Question: which of 9 crystals of four elements has an onset of strong absorption of 4.840 eV, within 0.100 eV? Method: mBJ in VASP, one candidate per run. Structures were relaxed beforehand with HSE06. The table lists the band gap of each candidate, taken from earlier calculations.

| candidate | structure | band gap (eV) |
|---|---|---|
| Rb2KNb3O9 | P3m1 | 3.5 |
| CdCu2SiTe4 | Ama2 | 0.8 |
| Mg2InAgS4 | I-42m | 2.8 |
| Mg3ZnSe2S2 | Pm | 3.7 |
| CdCu2SiTe4 | I-42m | 1.0 |
| MgBe3Ge4P8 | C2 | 1.7 |
| Ti2SnPbO6 | I4mm | 1.7 |
| MgBeGe2P4 | I-4 | 2.0 |
| Mg3ZnSe2S2 | Cmm2 | 3.8 |

Earlier data on crystals of four elements link the band gap to the onset of strong absorption. A larger band gap there mostly means a higher onset of strong absorption. This directs the search.

1. The search starts with Rb2KNb3O9. The result is 4.286 eV.
2. The result is below the target. The next candidate should have a larger band gap. Mg3ZnSe2S2 (Cmm2), at 3.8 eV, gives 4.798 eV.

This crystal is the one sought. The search ends.